The task is to find which of 13 crystals that contain gallium has a minimum direct gap of 2.0 eV, within 0.1 eV. The minimum direct gap is calculated for one candidate at a time with HSEsol in VASP. The calculations used structures previously relaxed with PBE. Known values of the mean atomic mass are available for all candidates and are given in the following table.

| candidate | structure | mean atomic mass (u) |
|---|---|---|
| GaAlSb2 | P-4m2 | 85 |
| GaN | rock salt | 42 |
| GaAlAs2 | R3m | 62 |
| GaInAs2 | R3m | 84 |
| ScGaN2 | R3m | 36 |
| Sc7GaN8 | P2/m | 31 |
| GaAs | zinc blende | 72 |
| GaInO3 | R32 | 47 |
| GaInAsP | P3m1 | 73 |
| GaP | wurtzite | 50 |
| GaAlN2 | P3m1 | 31 |
| Cs2GaAgBr6 | Fm-3m | 92 |
| ScAlGaN3 | P3m1 | 31 |

Earlier results show that for crystals that contain gallium the minimum direct gap is mostly smaller when the mean atomic mass is higher. The choice of candidates follows this trend.

The first calculation, for GaAlSb2, gives 1.0 eV.

With the value too low, the next choice is GaInAsP, whose mean atomic mass of 73 u is lower. The calculation gives 0.4 eV.

Against the rule of thumb, GaInAsP lies further from the target than the previous candidate. The mean atomic mass is therefore not the only factor, and the search goes on. As the result lies below the target, GaInO3 is chosen next for its lower mean atomic mass of 47 u. It yields 3.1 eV.

Joining the two latest results by a straight line gives a mean atomic mass of roughly 58 u for the target. Among those left, GaAlAs2, with 62 u, lies nearest. Its result is 1.4 eV.

From the last two results, a linear estimate locates the target at a mean atomic mass of about 57 u. GaP, at 50 u, is the closest candidate left and gives 2.0 eV.

With this result the target of 2.0 eV is met within the tolerance, and the search among the crystals ends here.